Finding a crystal with a chosen elastic constant C44 among crystals that contain lead

We have 12 crystals that contain lead and want one whose elastic constant C44 is 78.1 GPa, give or take 3.0 GPa. We calculate the elastic constant C44 for one candidate after another with MACE-MPA-0 in MACE 0.3.16. Here is the formation energy for each candidate, taken from earlier calculations.

| candidate | structure | formation energy (eV/atom) |
|---|---|---|
| Zn2PbS3 | P-3m1 | −0.458 |
| Cs2SiPbO4 | P-3m1 | −1.130 |
| Sr2TiPbO6 | Fm-3m | −2.520 |
| Pb3Te2S | I4/mmm | −0.427 |
| ZnPb6Te7 | R-3m | −0.380 |
| HfTiPb2O6 | P4/mmm | −2.562 |
| CdPb2Se3 | P-3m1 | −0.539 |
| Ba2TiPbO6 | Fm-3m | −2.520 |
| RbPb2AsBr2 | P-6m2 | −0.893 |
| Li9Pb4 | P6_3/mmc | −0.283 |
| Ge3Pb | P-6m2 | 0.159 |
| ZnPbAsP | P3m1 | 0.028 |

We lean on a trend from earlier results. In crystals that contain lead, the ones with a higher formation energy mostly show a lower elastic constant C44, and that tells us where to look.

First up is Cs2SiPbO4. It comes out at 20.1 GPa. Too low. We move to a lower formation energy and take HfTiPb2O6, whose formation energy is −2.562 eV/atom. It gives 79.9 GPa. This crystal meets 78.1 GPa, and we need to look no further.